The aim is to find the share of Ge replaced by C for which Si4Ge3Sn (P3m1) has a lattice parameter c of 13.21 Å, to within 0.09 Å. Calculations with PET-MAD-S 1.6, carried out in UPET, serve this purpose. Results can be obtained at 0, 33.3, 66.7 and 100 %, and at no other settings.

An initial calculation at 66.7 % yields 12.07 Å. The result lies below the target. Since one run alone does not show which way to go, a further calculation follows at 100 %. It yields 11.42 Å. The last two runs, joined by a straight line, indicate the target at roughly 8 %. The closest setting that can be used is 0 %, where the result is 13.22 Å. The run at 0 %, giving 13.22 Å, satisfies the target of 13.21 Å after three runs.